At which biaxial strain in the (11-20) plane does the density of TiPt3Se7S (P3m1) reach 8.212 g/cm³, within 0.030 g/cm³? We answer this with PBE+D3(BJ) calculations in the unnamed code. Our calculations admit no settings other than -2.4, -1.2, 0, +1.2 and +2.4 %.

We begin at 0 % and obtain 8.373 g/cm³. The value so far is too high. Since stretching a crystal usually lowers its density, the next run moves to +2.4 %, which gives 8.083 g/cm³. A straight line through the last two runs reaches the target at about +1.3 %. The nearest available setting is +1.2 %, and it gives 8.227 g/cm³. With this value inside the tolerance, the search stops. It takes three runs in all.